The aim of this search is to find the biaxial strain in the (11-20) plane at which the mean nearest-neighbour distance of Zr4HfCN4 (R-3m) reaches 2.270 Å, within 0.001 Å. Each setting is checked by a calculation with LDA in VASP. Runs are possible only at the following settings: 0, +1, +2 and +3 %.

Starting at 0 %, the workflow obtains 2.257 Å.
It is known that stretching a crystal usually moves its atoms apart. With the value so far too low, the workflow continues on the side this indicates and calculates +1 %, which yields 2.261 Å.
Following a straight line through the previous two runs, the target should lie near +3.2 %. The nearest setting that can be used is +3 %, and it yields 2.270 Å.
This result lies within the tolerance around the target of 2.270 Å, so the search stops here after three runs.

The following table gathers the runs from the preceding steps, kept in the order in which they were made.

| strain (%) | mean nearest-neighbour distance (Å) |
|---|---|
| 0 | 2.257 |
| 1 | 2.261 |
| 3 | 2.270 |